### A search of films with (11-20) faces for a specified surface energy

We sought, among 13 films with (11-20) faces, a crystal with a surface energy of 2.1 J/m² to within 0.1 J/m². Candidates were calculated one after another with MACE-MPA-0 using MACE. For each candidate, the mean nearest-neighbour distance is already available from earlier calculations and is given in the table below.

```json
[
  {"candidate": "LiGaAsI(11-20)", "crystal structure": "R3m", "film": "6.2 Å", "mean nearest-neighbour distance (Å)": 2.533},
  {"candidate": "AlGaSbAs(11-20)", "crystal structure": "P3m1", "film": "8.3 Å", "mean nearest-neighbour distance (Å)": 2.506},
  {"candidate": "MgNiO2(11-20)", "crystal structure": "R-3m", "film": "9.0 Å", "mean nearest-neighbour distance (Å)": 2.056},
  {"candidate": "NaBiS2(11-20)", "crystal structure": "R-3m", "film": "8.0 Å", "mean nearest-neighbour distance (Å)": 2.645},
  {"candidate": "ZnSiP2(11-20)", "crystal structure": "P3m1", "film": "7.5 Å", "mean nearest-neighbour distance (Å)": 2.249},
  {"candidate": "Al3Ni(11-20)", "crystal structure": "R-3m", "film": "4.3 Å", "mean nearest-neighbour distance (Å)": 2.512},
  {"candidate": "Al4CuRu(11-20)", "crystal structure": "R-3m", "film": "4.1 Å", "mean nearest-neighbour distance (Å)": 2.481},
  {"candidate": "NiCu(11-20)", "crystal structure": "R-3m", "film": "6.2 Å", "mean nearest-neighbour distance (Å)": 2.427},
  {"candidate": "MoSiC2(11-20)", "crystal structure": "P6_3mc", "film": "4.6 Å", "mean nearest-neighbour distance (Å)": 1.873},
  {"candidate": "Si3C(11-20)", "crystal structure": "P3m1", "film": "6.7 Å", "mean nearest-neighbour distance (Å)": 1.987},
  {"candidate": "NaInSe2(11-20)", "crystal structure": "R-3m", "film": "4.0 Å", "mean nearest-neighbour distance (Å)": 2.703},
  {"candidate": "Co3Ge2(11-20)", "crystal structure": "P-6m2", "film": "7.9 Å", "mean nearest-neighbour distance (Å)": 2.354},
  {"candidate": "GaBSb2(11-20)", "crystal structure": "P3m1", "film": "7.9 Å", "mean nearest-neighbour distance (Å)": 2.362}
]
```

Earlier results establish a tendency within films with (11-20) faces: those with a larger mean nearest-neighbour distance mostly have a lower surface energy. The candidates were chosen with this in mind.

We began with GaBSb2(11-20), for which the surface energy is 0.3 J/m². As the result falls short of the target, we turned to a crystal with a smaller mean nearest-neighbour distance, namely MoSiC2(11-20) (1.873 Å), which yields 2.1 J/m². As this value matches the target within the tolerance, the search ends with this crystal, after two runs in total.